## Searching crystals of four elements for a chosen band gap

Candidates are calculated one after another until one has a band gap of 3.310 eV, within 0.200 eV. The pool holds 15 crystals of four elements. The method is GLLB-SC in GPAW 26.7.0. The structures used here come from an earlier relaxation with PBEsol.

Already known for all candidates is the mean atomic mass. It appears in the table.

| candidate | structure | mean atomic mass (u) |
|---|---|---|
| ZnCdTeSe | Pmm2 | 96 |
| SnPb3Te2Se2 | C2/m | 144 |
| CuCSN | P6_3mc | 30 |
| AlGaB2N4 | P3m1 | 22 |
| MgHgTeSe | R3m | 108 |
| Zn2Cd2Se3S | Fmm2 | 78 |
| Si2As3PO14 | P1 | 27 |
| AlGa6InN8 | P-42m | 42 |
| ZnSnSeS | R3m | 74 |
| MgZn2Be2O5 | Cm | 25 |
| HfTiPb2O6 | Pmm2 | 74 |
| CaScTlN2 | R3m | 63 |
| Hf2TiSiO8 | I-4m2 | 47 |
| Mg3CdH6F2 | Amm2 | 19 |
| Cd3TeSeS | Cm | 96 |

Among crystals of four elements, a higher mean atomic mass mostly goes with a smaller band gap. This rule comes from earlier results. It is used to pick the next candidate.

1. The calculation for Zn2Cd2Se3S comes first. Its band gap is 1.906 eV.
2. This is below the target. The next candidate should have a lower mean atomic mass. The choice is Hf2TiSiO8 (47 u), which gives 6.380 eV.
3. The last two results, joined by a straight line, suggest a mean atomic mass of about 68 u. Among those left, CaScTlN2 (63 u) is closest, and it gives 3.233 eV.

The result for CaScTlN2 is 3.233 eV. This satisfies the target. In total, three runs were needed.